Among 8 crystals that contain silver, we look for one with a maximum zone-centre phonon frequency without LO shift of 650.1 cm⁻¹, within 5.0 cm⁻¹. The maximum zone-centre phonon frequency without LO shift is calculated with PET-OMat-S using UPET, for one candidate after another.

Earlier calculations already give the volume per atom of each candidate, as listed in the table below.

```
candidate	structure	volume per atom (Å³)
NiAg2Ru	P4/mmm	14.96
GaAgO2	P6_3/mmc	12.51
AlAgPtRu	F-43m	15.15
GaCu2Ag3Pd2	Pmmm	15.31
AlCu5AgSn	R3m	14.49
LaCoAgSi2	I-4m2	18.03
Al2Cu2Ag	R-3m	14.55
MnCuAgSnSe4	I-4	25.78
```

The choice is guided by earlier results for crystals that contain silver. In these, a larger volume per atom mostly comes with a lower maximum zone-centre phonon frequency without LO shift.

We begin with AlAgPtRu. Its maximum zone-centre phonon frequency without LO shift comes out as 240.1 cm⁻¹. As the value falls short of the target, a crystal with a smaller volume per atom is chosen next. This is AlCu5AgSn, at 14.49 Å³, and the result is 303.8 cm⁻¹. That is too low, so the next candidate should have a smaller volume per atom: GaAgO2, at 12.51 Å³. It gives 652.2 cm⁻¹. This matches the target within the tolerance, so this crystal is the one we were looking for.